Identifying a crystal with the required substitution energy among silicon-doped crystals that contain oxygen

The aim is to identify which of 14 silicon-doped crystals that contain oxygen has a substitution energy of 9.8 eV, within 0.2 eV. The substitution energy is calculated for one candidate at a time, using r2SCAN in the unnamed plane-wave code. For all candidates, the change in volume per atom has already been calculated. The values are collected below.

\begin{tabular}{lrrr}
\hline
candidate & crystal structure & defect & change in volume (\%) \\
\hline
Na7Al3O8 & P-1 & Si-doped, cell of 36 atoms & 1.45 \\
LiC2O2 & C2/m & Si-doped, cell of 50 atoms & 1.62 \\
Zn3Al2SnO8 & Cm & Si-doped, cell of 28 atoms & 0.50 \\
HfSn3O8 & C222 & Si-doped, cell of 48 atoms & -2.47 \\
Sc2AlGaO6 & R3 & Si-doped, cell of 40 atoms & -0.99 \\
Ba3SnO & Pm-3m & Si-doped, cell of 35 atoms & -0.76 \\
Ba6Bi3O2 & I4/mmm & Si-doped, cell of 33 atoms & -1.08 \\
ZrO2 & P2\_1/c & Si-doped, cell of 24 atoms & 2.97 \\
ZnGeO3 & Pnma & Si-doped, cell of 40 atoms & -1.36 \\
Li2GeO3 & Cmc2\_1 & Si-doped, cell of 36 atoms & -1.27 \\
La2MgGeO6 & R-3 & Si-doped, cell of 40 atoms & -1.41 \\
Mg2TiGeO6 & R3 & Si-doped, cell of 40 atoms & -1.23 \\
NbGa2SbO8 & Cm & Si-doped, cell of 48 atoms & -0.52 \\
InBO3 & R-3c & Si-doped, cell of 40 atoms & 2.81 \\
\hline
\end{tabular}

In earlier results for silicon-doped crystals that contain oxygen, those with a larger change in volume per atom have mostly shown a higher substitution energy. The search makes use of this relation when selecting candidates.

1. The first candidate is Si-doped HfSn3O8, whose substitution energy comes out as -1.7 eV.
2. This is too low, so a crystal with a larger change in volume per atom is chosen next: Si-doped ZrO2, with a change in volume per atom of 2.97 %. It gives 9.7 eV.

This crystal meets the criterion, and no further candidates need to be examined.